The search covers 14 crystals that contain zinc and looks for a mean nearest-neighbour distance of 2.4831 Å, allowing 0.0300 Å. Candidates are calculated singly with SevenNet-0, using SevenNet 0.13.0. For all candidates the mean atomic mass is known in advance, as the following table shows.

| candidate | mean atomic mass (u) |
|---|---|
| MgZn5S6 (R3) | 45.30 |
| MgZn3Cd2O6 (P31m) | 45.10 |
| ZnCd4HgS6 (Cm) | 75.66 |
| Ba2Ca2Zn3HgO8 (P4/mmm) | 54.97 |
| CaZn2Sb2 (P-3m1) | 82.87 |
| MgZn2GeO4 (P-42m) | 36.46 |
| Mn2ZnAu (P4/mmm) | 93.06 |
| CaZnFe4O8 (R3m) | 32.63 |
| Zn5Se2S3 (Cm) | 58.10 |
| MgZnCo2F10 (C2) | 28.40 |
| HfZnO3 (R-3) | 58.37 |
| Mg5Zn3O8 (R3m) | 27.85 |
| Zn2InAgSe4 (I-42m) | 83.67 |
| ZnHg2Te3 (P3m1) | 141.56 |

Since, among crystals that contain zinc, the mean nearest-neighbour distance has mostly been larger where the mean atomic mass is higher, the workflow takes this into account when choosing the next candidate. The search starts with Zn5Se2S3, and the calculation gives 2.3859 Å. Since the result lies below the target, a crystal with a higher mean atomic mass is taken next: ZnCd4HgS6, at 75.66 u, which gives 2.5029 Å. The result matches the target of 2.4831 Å within the tolerance, so the search stops with this crystal.